This section searches 12 crystals that contain barium for a volume per atom of 12.2 Å³ within 0.7 Å³, calculating one candidate after another with SevenNet-l3i5+D3(BJ) in SevenNet 0.13.0.

For every candidate the mean atomic mass is available in advance:

```
candidate           mean atomic mass (u)
BaSrHf2O6 (P4/mmm)                  67.8
BaCaSO (R3m)                        56.4
BaSrTe2O6 (Pm)                      57.6
BaCl2 (P-62m)                       69.4
BaSrTi2O6 (P4/mmm)                  41.7
BaSrZr2O6 (Cmmm)                    50.3
Ba2LaSbO6 (Fm-3m)                   63.1
BaZrSi2O7 (Imma)                    36.1
BaTiO3 (P4mm)                       46.6
K2BaSnO4 (C2/m)                     49.8
Ba2Ge (Pnma)                       115.8
Ba2SrTi3O9 (Pmm2)                   43.3
```

For crystals that contain barium, earlier results indicate that the volume per atom is mostly larger where the mean atomic mass is higher. The search uses this as a guide.

Calculation begins with BaZrSi2O7, which gives 10.8 Å³. The result falls short of the target. The next candidate has a higher mean atomic mass: BaSrTi2O6 (41.7 u), giving 12.4 Å³. This crystal is the one sought, and the search ends after two runs.